## Tuning the strain normal to the plane of Ga5InN6 (P3m1) by changing the biaxial strain in the (0001) plane

The task: find the biaxial strain in the (0001) plane at which Ga5InN6 (P3m1) has a strain normal to the plane of −0.239 %, give or take 0.050 %. Calculations with r2SCAN, run in the unnamed code, will answer it. In this tutorial, the only settings we can run are -1, -0.5, +0.5 and +1 %.

At −1 %, the first run comes out at 0.509 %. So far the value is too high. Since a crystal that is stretched in a plane usually gets thinner across it, the next setting should lie on the side this points to, so we try +0.5 %. It gives −0.248 %. That is within the tolerance of the target, so the search is finished.